### Search among crystals that contain arsenic for a target maximum zone-centre phonon frequency without LO shift

The aim is to find, among 11 crystals that contain arsenic, one with a maximum zone-centre phonon frequency without LO shift of 246 cm⁻¹, within 20 cm⁻¹. Candidates are calculated one after the other with MACE-MPA-0 in MACE. Previous calculations provide the following mean nearest-neighbour distance for the candidates.

```
candidate           mean nearest-neighbour distance (Å)
HgSiAsN (P3m1)                                     2.04
Al4Sb2AsP (I-4)                                    2.47
Ca4As2Se (P-6m2)                                   2.82
SnAs2Te2S2 (I-4m2)                                 2.72
InB2As2P (P3m1)                                    2.11
Nb2AsP (Cc)                                        2.55
Ga7AsP6 (Imm2)                                     2.39
Mg3BiAs2P (P-6m2)                                  2.61
Ti2InFe4As (R-3m)                                  2.44
Mg4CdHgAs4 (Pm)                                    2.73
B2AsPO8 (I-4)                                      1.50
```

Previous results on crystals that contain arsenic indicate that the maximum zone-centre phonon frequency without LO shift is mostly lower when the mean nearest-neighbour distance is larger. This trend directs the search.

1. Run 1: Ga7AsP6, with a maximum zone-centre phonon frequency without LO shift of 362 cm⁻¹.
2. Too high. A crystal with a larger mean nearest-neighbour distance is chosen, Nb2AsP (2.55 Å), and gives 293 cm⁻¹.
3. The last two results define a straight line that reaches the target at a mean nearest-neighbour distance of about 2.66 Å. The next candidate, Mg3BiAs2P (2.61 Å), gives 396 cm⁻¹.
4. Contrary to the rule of thumb, Mg3BiAs2P lies further from the target. Factors other than the mean nearest-neighbour distance play a part. The search goes on. Since the value is above the target, the search moves to a larger mean nearest-neighbour distance. Mg4CdHgAs4, at 2.73 Å, yields 235 cm⁻¹.

The crystal meets the criterion, so no further candidate is needed. Total: four runs.